### Screening crystals that contain scandium by mean nearest-neighbour distance

Target: mean nearest-neighbour distance of 2.93 Å ± 0.04 Å among 16 crystals that contain scandium. Candidates are calculated one by one with optPBE-vdW in VASP.

The mean atomic mass is already known for every candidate:

```
candidate,mean atomic mass (u)
ScN (P4_2/mnm),29
ScGe2SbTe5 (P3m1),106
ScAl3N4 (Amm2),23
CuScO2 (R-3m),35
ScAlN2 (Cmmm),25
ScMn3S4 (R-3m),42
Y3ScS4 (Pm-3m),55
Sc3AgAs2Te2 (P-4m2),81
Sc2InCu3O6 (C2/m),41
Ba2ScBiO6 (R-3),62
ScGe2BiS5 (R3m),62
Sc2TeSe2 (R3m),75
Sc3AlN4 (Amm2),27
ScZr3S4 (Pm-3m),56
ScInGe2Te5 (P3m1),105
Ca2ScBiO6 (R-3),43
```

Earlier results for crystals that contain scandium show that those with a higher mean atomic mass mostly have a larger mean nearest-neighbour distance. This guides the choice of the next candidate.

1. First candidate: Y3ScS4, mean nearest-neighbour distance 2.74 Å.
2. To bring the value up, Ba2ScBiO6 is chosen for its higher mean atomic mass (62 u). Result: 2.26 Å.
3. Ba2ScBiO6 does not follow the trend in mean atomic mass and moves away from the target. Proceeding with the remaining candidates. To bring the value up, ScGe2SbTe5 is chosen for its higher mean atomic mass (106 u). Result: 2.96 Å.

The result is close enough to 2.93 Å, and the search ends with this crystal.